Target: a density of states near the Fermi level of 0.64 states/eV per atom, within 0.03 states/eV per atom. Candidates: 12 crystals of space group P2/m that contain ruthenium. Each is calculated in turn with PBE in GPAW 26.7.0. The table below gives the volume per atom of every candidate. These values come from earlier calculations.

| candidate | volume per atom (Å³) |
|---|---|
| Al5Co2Ru3 | 12.903 |
| Ta3Ru5W2 | 15.612 |
| NiPtRu2 | 13.615 |
| Co4NiPtRu2 | 12.421 |
| RuMo7 | 15.540 |
| RhRu | 13.942 |
| Ti2RuMo | 15.321 |
| CoRu | 12.282 |
| NiRu | 12.421 |
| NiIrRu2 | 13.366 |
| RuW3 | 15.617 |
| RuMoTe2Se2 | 21.797 |

For crystals of space group P2/m that contain ruthenium, earlier results indicate that the density of states near the Fermi level is mostly lower where the volume per atom is larger. The search uses this to decide which candidate to try.

The first candidate is RuMoTe2Se2. Its density of states near the Fermi level is 0.46 states/eV per atom.

That is too low. So the next candidate has a smaller volume per atom: Ta3Ru5W2, with 15.612 Å³. It gives 0.63 states/eV per atom.

That matches 0.64 states/eV per atom. Search done after two runs.